Mean nearest-neighbour distance of Ag2SnPbS4 (C2/m) as a function of strain along [100] under uniaxial stress

At which strain along [100] under uniaxial stress does the mean nearest-neighbour distance of Ag2SnPbS4 (C2/m) come to 2.683 Å, within a tolerance of 0.001 Å? This is established through calculations with PET-MAD-S 1.6 using UPET 0.3.1. Calculations can be performed only at the following settings: -1.6, -0.8, 0, +0.8 and +1.6 %.

The starting point is 0 %, which gives 2.689 Å. The result so far is too high. The relation that stretching a crystal usually moves its atoms apart determines the side on which the search continues, and the calculation at -0.8 % yields 2.686 Å. A straight line fitted to the last two values meets the target at approximately -1.60 %. The run at -1.6 %, the setting closest to this estimate, returns 2.683 Å. The result is therefore close enough to the target of 2.683 Å, and the search ends after three runs.